The question to be answered is which of 9 crystals that contain indium has a formation energy of −0.537 eV/atom, within 0.060 eV/atom. The formation energy is calculated for one candidate at a time with LDA in CP2K. The following values of the volume per atom are available from earlier calculations.

| candidate | structure | volume per atom (Å³) |
|---|---|---|
| InB3N4 | Imm2 | 11.004 |
| Ga4InP5 | Imm2 | 20.666 |
| ScIn2Cu3O6 | C2/m | 13.085 |
| GaInAs2 | Aem2 | 24.802 |
| In4SiSnO10 | Amm2 | 12.960 |
| KIn9CoNi | P-6m2 | 22.414 |
| In2SbP | R3m | 29.177 |
| InCu3O2 | Cmce | 15.072 |
| InTlS2 | P6_3/mmc | 22.770 |

Earlier results for crystals that contain indium show a tendency for a larger volume per atom to go with a higher formation energy, and this tendency guides the search.

For In2SbP, taken first, the formation energy comes out as −0.109 eV/atom.

A value above the target calls for a crystal with a smaller volume per atom. The choice falls on GaInAs2 (24.802 Å³), which yields −0.258 eV/atom.

A straight-line estimate gives a volume per atom of approximately 16.610 Å³ for the target. Of the candidates left, InCu3O2 lies nearest, at 15.072 Å³, and a value of −0.508 eV/atom is found.

The crystal sought has thus been found, after three runs.